The question for WMoN2 (Pmm2) is at which biaxial strain in the (010) plane its in-plane stress reaches 3.150 GPa, within 0.700 GPa. We answer it with LDA calculations in VASP. We can run the calculation at -1, -0.5, +0.5 and +1 %, but not at settings between these values.

The first run, at −0.5 %, gives −3.497 GPa. Our current value was too low. Physics helps here: more stretching needs more tensile stress. That fixes the side of the next setting, +0.5 %, and the run there gave 3.414 GPa.

That meets the target of 3.150 GPa within the tolerance, which ends the search after two runs. An interpolation between the runs puts the exact value of 3.150 GPa at about +0.462 %.